## Selection of crystals of space group F-43m by lattice parameter a

The question considered here is which of 10 crystals of space group F-43m has a lattice parameter a of 7.6752 Å, within 0.0900 Å. The lattice parameter a is calculated for one candidate at a time with PBE+D3(BJ) in GPAW 26.7.0. The following table gives the mean atomic mass of every candidate, which is available beforehand:

| candidate | mean atomic mass (u) |
|---|---|
| Be4TeS7 | 32 |
| MgGa4CdO8 | 39 |
| Zn4SiSnO8 | 38 |
| Mg4SiSnO8 | 27 |
| Cd4SiSnO8 | 52 |
| Be4TeSe7 | 60 |
| RbClO4 | 31 |
| KClO4 | 23 |
| Be4TeO7 | 23 |
| CsClO4 | 39 |

The selection is guided by a trend found earlier for crystals of space group F-43m: those with a higher mean atomic mass tend to have a larger lattice parameter a. The first candidate is KClO4, for which the lattice parameter a comes out as 7.5175 Å. This is too low, so a crystal with a higher mean atomic mass is taken next: RbClO4, whose mean atomic mass is 31 u. It gives 7.6862 Å. The search thus ends with this crystal, whose value matches the target of 7.6752 Å within the tolerance.